# Setting the strain along [1-100] under uniaxial stress to match a wanted volume per atom for CsRbZrF6 (P-3m1)

The question here is at which strain along [1-100] under uniaxial stress the volume per atom of CsRbZrF6 (P-3m1) reaches 18.360 Å³, within 0.009 Å³. We answer it with PBEsol calculations in VASP. Calculations are possible at -1.5, -0.75, 0, +0.75 and +1.5 %, and at no other settings.

To begin, we calculate at 0 %. The result is 18.308 Å³. Running +1.5 % next gives 18.406 Å³. This setting was chosen because the value was too low and stretching a crystal usually gives it more volume. From the last two runs, a linear estimate lands at about +0.80 %. The closest setting we have is +0.75 %. There the value is 18.354 Å³. This meets the target within the tolerance. The search took three runs in total.